# Finding the pressure that gives BaSc2TiO6 (R32) the wanted volume per atom

The question is at which pressure the volume per atom of BaSc2TiO6 (R32) comes to 13.356 Å³, within 0.050 Å³. It is settled by MACE-MPA-0 calculations run in MACE. The settings open to us are limited to 0, 2.5, 5 and 10 GPa.

Run one is at 0 GPa and gives 13.655 Å³. Current result too high, and pressure lowers the volume per atom, so the search moves to 5 GPa. Result: 13.046 Å³. A straight line through the last two runs reaches the target at about 2.5 GPa. The nearest available setting is 2.5 GPa, which gives 13.325 Å³. This is within the tolerance, so the search ends.

Table of these runs, chronological:

```
pressure (GPa)  volume per atom (Å³)
0                             13.655
5                             13.046
2.5                           13.325
```